# ScN (rock salt): adjusting share of Sc replaced by Al to reach a target band gap

This search concerns ScN (rock salt): which share of Sc replaced by Al gives a band gap of 4.441 eV, within 0.200 eV? Each run is a PBEsol calculation in the unnamed plane-wave code. We can only run the calculations at 0, 25, 50, 75 and 100 %.

We start at 50 % and get 0.599 eV. This falls short of the target. A second run at 25 % shows how the value responds, giving 0.291 eV.

The last step made things worse, so the next setting, 75 %, lies on the other side. It gives 1.957 eV. The value moved toward the target without reaching it, so we continue to 100 % and get 4.546 eV. This is within the tolerance, so the search ends here.